The aim was to find the biaxial strain in the (100) plane at which the minimum direct gap of WMoTe2S2 (Cm) reached 1.121 eV, within 0.009 eV. Calculations with r2SCAN+D3(BJ) in VASP were used to answer this. The workflow allowed runs at -0.75, 0, +0.75 and +1.5 % and at no other settings.

The search began at 0 %, which gave 1.252 eV. As the value exceeded the target and one run could not show the direction, a second run was made at +1.5 %. It returned 1.119 eV.

This value was accepted as within the tolerance, which ended the search. An interpolation between the runs placed the exact value of 1.121 eV at about +1.477 %.